The question is at which biaxial strain in the (001) plane the volume per atom of SrHfO3 (I4/mcm) reaches 13.09 Å³, within 0.02 Å³. I answered it with calculations using PET-MAD-S 1.6+D3(BJ) in UPET. As for the grid, it covers -2.4, -1.6, -0.8 and 0 % and nothing in between, since no other settings could be run.

Starting at 0 %, the result is 13.54 Å³. So far the result is too high, and stretching a crystal usually gives it more volume. That points to -1.6 %, and running it gave 13.23 Å³.

Linearly, the last two runs point to about -2.32 %. I used -2.4 %, the nearest setting, and got 13.08 Å³. That is within tolerance of the target, so the search stops here.